We determine the thickness of a film with (10-10) faces for which the density of states near the Fermi level of Pd6Si2Ge (P-62m) comes to 0.21 states/eV per atom, within 0.01 states/eV per atom, by a sequence of calculations with PBEsol in VASP 6.6.1. At settings other than 5.7, 11.3, 17 and 22.7 Å, no runs could be done.

A first run is made at 17 Å. It gives 0.23 states/eV per atom.
This value is too high. Since a single run does not indicate in which direction to proceed, a second run is made at 11.3 Å. It gives 0.26 states/eV per atom.
The result moved away from the target. A run on the other side, at 22.7 Å, yields 0.21 states/eV per atom.
The deviation from the target is now within the tolerance, and the search is concluded.

Each of the runs discussed above appears in the table below, in order of execution.

| thickness (Å) | DOS within 0.2 eV of the Fermi level (states/eV per atom) |
|---|---|
| 17 | 0.23 |
| 11.3 | 0.26 |
| 22.7 | 0.21 |